The question is which of 9 crystals that contain gold has a mean nearest-neighbour distance of 2.6088 Å, within 0.0100 Å. I calculate the mean nearest-neighbour distance with PBEsol in VASP 6.6.1, one candidate at a time.

The table below lists the mean atomic mass of each candidate, which is already known.

| candidate | mean atomic mass (u) |
|---|---|
| InCu6AuS4 (R-3) | 68.44 |
| NiAu2Pt (P2/m) | 161.93 |
| CaAuGe (P-62m) | 103.23 |
| La2AuPdSi4 (Amm2) | 86.69 |
| InNiAuSn (P3m1) | 122.30 |
| Ca2AuBrO2 (R-3m) | 64.84 |
| Y2AuP3 (P-6m2) | 77.95 |
| Cu2Ag3AuSn2 (Amm2) | 110.64 |
| LaGdAu4 (F-43m) | 180.67 |

Among crystals that contain gold, a higher mean atomic mass mostly goes with a larger mean nearest-neighbour distance, according to earlier results. That guides which candidate I try.

I start with NiAu2Pt, which gives 2.7037 Å. Since the result lies above the target, I pick InNiAuSn, whose mean atomic mass is lower at 122.30 u. It gives 2.6120 Å. This meets the target 2.6088 Å within the tolerance, and the search ends with this crystal.